For FeNiB2 (Amm2), we search for the strain along [010] under uniaxial stress that gives a maximum atomic spin moment of 1.396 μB, within 0.005 μB, using r2SCAN as implemented in the unnamed plane-wave code. All crystal structures are relaxed beforehand with PBEsol. We compute this quantity only at -2, -1, 0, +1 and +2 %.

The first run, at -1 %, gives 1.434 μB. This is too high, and a single run does not show which way to go, so we add a second run at +1 %, which gives 1.487 μB.

Drawing a straight line through the two latest results places the target at about -2.4 %. At the nearest setting, -2 %, we find 1.399 μB. The result meets the tolerance, and no further runs are needed.